Among 11 crystals that contain silicon, one with an effective electron mass of 0.26 mₑ, within 0.01 mₑ, is sought. Calculations with mBJ in VASP 6.6.1 are run one candidate at a time. These calculations start from structures relaxed with a different method, r2SCAN.

We start from known values of the minimum direct gap. Earlier calculations give them for all candidates, as listed below.

| candidate | minimum direct gap (eV) |
|---|---|
| SiO2 (P6_222) | 8.752 |
| SiGe2Sn3N8 (Pm) | 2.154 |
| Hf3SiGe2N8 (Pm) | 3.205 |
| Al2SiGeO7 (Cm) | 5.660 |
| Si3Sn3N8 (R3) | 2.467 |
| HfSi2SnO8 (Imm2) | 4.731 |
| CdAgAuSiS4 (I-4) | 1.692 |
| HfSiGeO6 (P2) | 7.343 |
| HfSi5N8 (R-3m) | 3.147 |
| Si4GeSnN8 (Pm) | 4.016 |
| Si7PbC8 (F-43m) | 2.154 |

Earlier results for crystals that contain silicon show a trend. Those with a larger minimum direct gap mostly have a larger effective electron mass. We use this to guide the choice.

HfSi5N8 is the first candidate. It gives 0.51 mₑ. This is too high, so the next candidate has a smaller minimum direct gap: CdAgAuSiS4, with 1.692 eV. It gives 0.26 mₑ. The value fits the target within the tolerance. The search ends after two runs.